## Screening of crystals that contain magnesium by band gap

To find which of 12 crystals that contain magnesium has a band gap of 1.089 eV within 0.200 eV, calculations with HSE06 in the unnamed code were carried out candidate by candidate. The geometries were taken from an earlier relaxation with r2SCAN.

The following table gives the known mean atomic mass of every candidate.

```
candidate	structure	mean atomic mass (u)
MgGe2TeO6	Fm-3m	39.3
MgO	P4_2/mnm	20.2
MgGa2SiN4	I-42m	31.0
MgTe	rock salt	76.0
Mg2TaAlO6	Fm-3m	35.3
MgSe	rock salt	51.6
MgCd2NiO4	P3m1	46.5
Sr3MgO	Pm-3m	60.6
Mg5TeSe3S	Imm2	51.8
BaMgGa	P4/nmm	77.1
MgZnO2	R3m	30.4
Mg3Si2GeP6	C2	32.3
```

The selection was guided by earlier results for crystals that contain magnesium, in which a higher mean atomic mass is mostly accompanied by a smaller band gap. The first candidate is MgO, whose band gap was calculated as 5.118 eV. Too high a result led to the choice of a crystal with a higher mean atomic mass, namely Mg5TeSe3S (51.8 u), which yielded 2.676 eV. The two most recent results, joined by a straight line, point to a mean atomic mass of roughly 72.3 u. MgTe, with 76.0 u, is the nearest remaining candidate, and its calculation gave 1.071 eV. This crystal was therefore identified as the one sought, after three runs.